A density of 9.50 g/cm³, within 0.10 g/cm³, was sought for Ga3Ir (P4_2/mnm) by varying the share of Ir replaced by Co. All runs were performed with PBEsol in GPAW. Calculations can be performed only at the following settings: 0, 25, 50, 75 and 100 %.

At 100 %, the first calculation yielded 7.28 g/cm³. Since the first run, at the outermost setting, gave too low a value, only one direction was left open. Accordingly, 50 % was examined next, and 8.49 g/cm³ was obtained. A straight line through the last two runs reaches the target at about 8 %. The nearest available setting, 0 %, gave 9.52 g/cm³. As this falls within the tolerance, no further settings were examined.